Target: a mean nearest-neighbour distance of 2.5671 Å for WMoTeSe3 (P3m1), within 0.0020 Å. Setting varied: strain along [1-100] under uniaxial stress. Method: rev-vdW-DF2 in VASP. The data set covers -4.5, -3, -1.5 and 0 % and no other settings.

The first run, at 0 %, gives 2.5785 Å.

So far the result is too high. We know that stretching a crystal usually moves its atoms apart. This points to -1.5 %, which gives 2.5674 Å. This matches the target of 2.5671 Å within the tolerance. The search stops after two runs.